At which pressure does the band gap of CdS (zinc blende) reach 1.53 eV, within 0.01 eV? I answer this question with calculations using SCAN in GPAW 26.7.0. The available data are limited to the settings 0, 2, 4 and 6 GPa.

The run at 0 GPa, with which I began, gives 1.46 eV. I began at one end of the range of settings, and the result there was too low. All remaining candidates lie on the opposite side, so the second run uses 2 GPa. It gives 1.53 eV. With this result inside the tolerance, no further runs are needed. The search took two runs.